**Setting the lattice parameter c of YB2 (P6/mmm) by varying the share of Y replaced by Sc**

We ask at which share of Y replaced by Sc the lattice parameter c of YB2 (P6/mmm) reaches 3.581 Å, within 0.010 Å. We answer this with MACE-MPA-0 calculations in MACE. Calculations are available only at 0, 25, 50, 75 and 100 %.

At 100 %, the first calculation yields 3.542 Å.

Starting from the end of the range gives a value that falls short of the target. All remaining settings lie on one side. The next choice is 75 %, giving 3.616 Å.

The search ends without a setting inside the tolerance. The target, 3.581 Å, falls between the results of the neighbours 75 % and 100 %. Of these, 75 % is closer, at 3.616 Å. A linear estimate places the target at about 87 %.